In-plane stress of Hf2VN3 (P2/m) as a function of biaxial strain in the (001) plane

To locate the biaxial strain in the (001) plane that brings the in-plane stress of Hf2VN3 (P2/m) to 9.35 GPa (tolerance 1.00 GPa), we carried out a series of MACE-MPA-0 calculations with MACE 0.3.16. Calculations are available only at the following settings: -2.4, -1.2, +1.2 and +2.4 %.

We began at -2.4 %, which yields -9.88 GPa. It is known that more stretching needs more tensile stress. As the value so far was too low, the search moved to -1.2 %, where the result was -4.86 GPa. The straight line through the last two points meets the target at roughly +2.2 %. We therefore ran +2.4 %, the nearest available setting, and obtained 9.26 GPa. The tolerance is thus satisfied, and the search terminates after three runs.

The following table gathers the runs described above, arranged in the order in which they were made.

\begin{tabular}{lr}
\hline
strain (\%) & in-plane stress (GPa) \\
\hline
-2.4 & -9.88 \\
-1.2 & -4.86 \\
2.4 & 9.26 \\
\hline
\end{tabular}